**Selection from crystals that contain nickel by longitudinal speed of sound**

The aim was to find which of 14 crystals that contain nickel had a longitudinal speed of sound of 4.15 km/s, within 0.08 km/s. The longitudinal speed of sound was calculated for one candidate at a time with SevenNet-0 in SevenNet.

The mean atomic mass of each candidate was already known and is listed below.

```
candidate	structure	mean atomic mass (u)
HfNiSn	half-Heusler	119
Fe3Ni4	C2/m	57
CoNi2Pt	P2/m	93
Co3Ni3Mo2	P4mm	68
Ni3Pd	Pmmm	71
Fe2Co3Ni6Pt	Pm	70
YNiSb	half-Heusler	90
Ti2ZnNiO6	R3	32
Nb5VNi2	P-4m2	79
MnFeNi9Pt	P4mm	70
CoNiRu	Cm	73
Fe2Ni2PdPt3	Cmmm	115
Ni3Ir	R-3m	92
Fe2CoNi2Pt3	Cmmm	109
```

The candidates were ordered using earlier results for crystals that contain nickel: in those, a higher mean atomic mass mostly meant a lower longitudinal speed of sound.

1. The calculation for MnFeNi9Pt, taken first, gave 5.25 km/s.
2. The value was above the target. A higher mean atomic mass was needed, and CoNi2Pt, at 93 u, gave 5.13 km/s.
3. The result was too high. Next came HfNiSn, with a higher mean atomic mass of 119 u, which gave 4.03 km/s.
4. A linear estimate from the last two results pointed to a mean atomic mass of about 116 u. The nearest remaining candidate was Fe2Ni2PdPt3 (115 u), which gave 4.16 km/s.

That result was within the tolerance, and the search among the crystals ended with this one.